Adjusting the share of Ga replaced by In to obtain a given formation energy in Ga3AsP2 (Cc)

This section describes how I searched for the share of Ga replaced by In at which the formation energy of Ga3AsP2 (Cc) equals -0.3777 eV/atom within 0.0040 eV/atom, with calculations at the r2SCAN level in VASP 6.6.1. Only 0, 33.3, 66.7, 83.3 and 100 % can be used as settings.

At 66.7 %, the first calculation yields -0.4036 eV/atom. Because the result is too low and a single point gives no direction, the next run was at 100 %. It yields -0.3760 eV/atom. This falls within the tolerance, which ends the search after two runs. Interpolated between the calculated points, the setting for exactly -0.3777 eV/atom is roughly 97.9 %.